# Looking for a target band gap among crystals that contain chlorine

Using HSE06@PBE in GPAW, we calculate the band gap of 14 crystals that contain chlorine one by one until one comes within 0.1 eV of 7.6 eV. These calculations start from structures that had already been relaxed with PBE. Known mean atomic mass of the candidates:

| candidate | structure | mean atomic mass (u) |
|---|---|---|
| PClF4 | P4/nmm | 23.7 |
| LiInTl2Cl6 | P-3m1 | 74.3 |
| KNaCl2 | R-3m | 33.2 |
| Li4BrCl3 | Cmmm | 26.8 |
| LiCl | rock salt | 21.2 |
| Li4ClF3 | Pm-3m | 15.0 |
| BaClF | P4/nmm | 63.9 |
| Cs2ClF | R-3m | 80.1 |
| Cs3Na2Cl5 | P4/mmm | 62.2 |
| CsSrI2Cl | Pm | 102.0 |
| SrPbCl4 | R-3m | 72.8 |
| Na3LiCl4 | P-43m | 27.2 |
| CsRbBrCl | P4/mmm | 83.4 |
| CsAu3PCl | P3m1 | 131.7 |

The choice is guided by a trend seen in earlier results for crystals that contain chlorine: the ones with a higher mean atomic mass mostly have a smaller band gap.

The first candidate, SrPbCl4, gives 5.2 eV. Too low, so the next candidate should have a lower mean atomic mass. We take Li4BrCl3 (26.8 u) and get 6.6 eV. Since that falls short, we go for a lower mean atomic mass. Li4ClF3, with a mean atomic mass of 15.0 u, gives 9.1 eV. A straight line through the last two results puts the target at a mean atomic mass of about 22.1 u. Of the candidates left, LiCl comes nearest (21.2 u), and it gives 7.6 eV. So this crystal matches within the tolerance, and the search stops here.